## Setting the strain along [001] under uniaxial stress to get the target density for SrS (rock salt)

I wanted to find the strain along [001] under uniaxial stress at which SrS (rock salt) has a density of 3.666 g/cm³ (tolerance 0.005 g/cm³), so I ran SIESTA with WC at several settings. The settings available to me are 0, +1, +2 and +3 %, and nothing in between.

My first run, at 0 %, gave 3.711 g/cm³. The last result was too high, and since stretching a crystal usually lowers its density, +2 % was the sensible next setting. That run gave 3.656 g/cm³. Since the runs at 0 % and +2 % bracket the target, I went to +1 % in between and got 3.683 g/cm³. I could not find a setting within the tolerance. The target, 3.666 g/cm³, lies between what I got for +1 % and for +2 %, which are next to each other in the list. +2 % is closer, with 3.656 g/cm³, and linear interpolation suggests the target would be reached near +1.6 %.